Biaxial strain in the (110) plane and the density of BaTe (rock salt)

This entry tracks a search over biaxial strain in the (110) plane for BaTe (rock salt). The target is a density of 5.22 g/cm³ within 0.01 g/cm³, and each run uses PBEsol in VASP 6.6.1. Runs can be done at -2, -1, 0, +1 and +2 % only.

Run 1, at 0 %, comes out at 5.26 g/cm³. Result too high at this point. It is known that stretching a crystal usually lowers its density. Following that, +1 % was tried and gave 5.19 g/cm³. Closing this search with no hit. Best result is 5.19 g/cm³ from +1 %. The target, 5.22 g/cm³, falls between the results for the adjacent settings 0 % and +1 %, and a straight line between them would reach it near +0.6 %.